For Ga6AsP5 (Pmm2), we need the biaxial strain in the (100) plane at which its mean nearest-neighbour distance comes to 2.4009 Å within 0.0010 Å. We find it with MACE-MPA-0 runs in MACE. Any run has to use one of -0.8, 0, +0.8 and +1.6 %.

The first run, at 0 %, gives 2.3912 Å. Next comes +1.6 %, chosen because stretching a crystal usually moves its atoms apart and the value so far is too low. This run gives 2.4062 Å. From a straight line through the two latest results, the target should lie near +1.03 %. The closest setting, +0.8 %, gives 2.4003 Å. That is close enough to the target of 2.4009 Å, and the search stops here.